Which strain along [1-100] under uniaxial stress brings the volume per atom of InP (wurtzite) to 25.31 Å³, within 0.02 Å³? Calculations with PBEsol, carried out in VASP 6.6.1, settle this. Only the settings -1.6, -0.8, 0, +0.8 and +1.6 % can be computed.

A first calculation at +0.8 % gives 25.48 Å³. At this stage the value is too high. Because stretching a crystal usually gives it more volume, the search moves to 0 %. The result is 25.39 Å³. A linear estimate from the last two runs puts the target near −0.71 %. We run at −0.8 %, the closest available setting, and obtain 25.30 Å³. With 25.30 Å³, the run at −0.8 % satisfies the target of 25.31 Å³.